The question here is at which share of Pb replaced by Sn the density of CsPbBr3 (cubic perovskite) reaches 4.39 g/cm³, within 0.03 g/cm³. I answered it with PBEsol calculations in GPAW. I should say that runs are possible at 0, 25, 50, 75 and 100 % and at nothing in between.

I started at 50 %, which gave 4.52 g/cm³. That is too high, and from one run alone it isn't clear which way to go, so the second run was at 100 %. It gave 4.26 g/cm³. A linear estimate from the last two runs gives about 75 %. The next run was therefore at 75 %, the nearest available setting, with a result of 4.39 g/cm³. This result is close enough to 4.39 g/cm³, so no further runs are needed. The search took three runs in total.